Which pressure gives ScInN2 (R-3m) a lattice parameter a of 3.248 Å, within 0.002 Å? Runs with r2SCAN in the unnamed plane-wave code settle it. No setting other than 0, 2, 4, 6 and 8 GPa can be run.

We start at 0 GPa and obtain 3.258 Å.

The value so far is too high. Since pressure usually shortens the lattice parameters, the next setting is 2 GPa, which gives 3.248 Å. That meets the target 3.248 Å within the tolerance. Search complete after two runs.